## Finding the biaxial strain in the (001) plane that gives TiCd (P4/nmm) a chosen mean nearest-neighbour distance

The question is which biaxial strain in the (001) plane brings the mean nearest-neighbour distance of TiCd (P4/nmm) to 2.89 Å, within 0.01 Å. Runs with vdW-DF-C09 in SIESTA are used to find it. Only the settings 0, +1, +2 and +3 % are accessible in the calculations.

The first run, at 0 %, gives 2.84 Å. The last result was too low. The correction follows from the fact that stretching a crystal usually moves its atoms apart. The next run was made at +1 %. This gave 2.86 Å.

The direction was correct, but the step was too short. At +2 %, the result is 2.87 Å. The change was in the right direction but insufficient. The search continues at +3 %, which yields 2.89 Å. The target was 2.89 Å, and this result lies within the tolerance. The search therefore ends.

All runs are collected in the following table. They appear in the order in which they were carried out.

```
strain (%)  mean nearest-neighbour distance (Å)
0                                          2.84
1                                          2.86
2                                          2.87
3                                          2.89
```